**A screen of crystals of four elements for a chosen volume per atom**

Using GPAW with r2SCAN, we calculate the volume per atom of 12 crystals of four elements one at a time, until one reaches 32.68 Å³ within 0.70 Å³. Known values of mean atomic mass for all candidates:

| candidate | structure | mean atomic mass (u) |
|---|---|---|
| MgCdC2S6 | R-3 | 35.31 |
| AlGa2SbP2 | I-4m2 | 58.36 |
| MgAg2GeSe4 | I-42m | 78.57 |
| KYSn2O6 | Amm2 | 46.14 |
| Al3GaSb2As2 | Pm | 68.00 |
| Ni4Pt3SiGe3 | P3m1 | 96.91 |
| Ge2BiSbTe5 | Cm | 123.78 |
| TaPb2BiO6 | Fm-3m | 90.03 |
| AlIn2SbP2 | I-4m2 | 73.39 |
| Hf2Sn2SeS7 | Cm | 74.82 |
| ZnPbTeS | R3m | 108.06 |
| Y2ScInN4 | P4mm | 49.20 |

Among crystals of four elements, a higher mean atomic mass has mostly gone with a larger volume per atom in earlier results, and the search uses this as a guide. A first run on Hf2Sn2SeS7 yields 23.91 Å³. With the result too low, we turn to ZnPbTeS, which has a higher mean atomic mass (108.06 u). Result: 30.75 Å³. A linear estimate based on the last two results gives a mean atomic mass of about 117.44 u. Of the remaining crystals, Ge2BiSbTe5 is closest at 123.78 u, and its result is 32.60 Å³. That matches the target of 32.68 Å³, and the search among crystals stops here.